# Screening crystals that contain nickel for a chosen volume per atom

Out of 12 crystals that contain nickel, which has a volume per atom of 10.10 Å³, within 0.20 Å³? I computed candidates one after another with PBE+U in VASP. Each candidate's mean atomic mass is known in advance:

```
candidate            mean atomic mass (u)
GaCd2NiO5 (Ima2)                    48.14
Rb4CdNi3F12 (R-3m)                  42.92
CoNiCu2O4 (C2/c)                    38.59
V2NiO6 (P-1)                        28.51
MgNi4Cu3O8 (R-3m)                   36.11
Eu3Ni7BC (P6_3/mmc)                 74.13
Ba3GaNiO6 (R-3c)                    57.85
EuFe2Ni3P3 (Cmcm)                   59.18
SrCr4Ni3O12 (Im-3)                  33.18
In2NiO4 (C2)                        50.33
CrNiPO5 (C2/c)                      27.71
EuHoNi8B2 (P6/mmm)                  67.34
```

Going by past results for crystals that contain nickel, those with a higher mean atomic mass mostly show a larger volume per atom, and the candidate is chosen accordingly. First up: EuHoNi8B2, giving 12.57 Å³. Too high. A lower mean atomic mass should help, so In2NiO4 (50.33 u) comes next and yields 12.52 Å³. Above the target. A lower mean atomic mass is tried with SrCr4Ni3O12 (33.18 u), which gives 10.15 Å³. That is the one, so no further candidates need to be checked.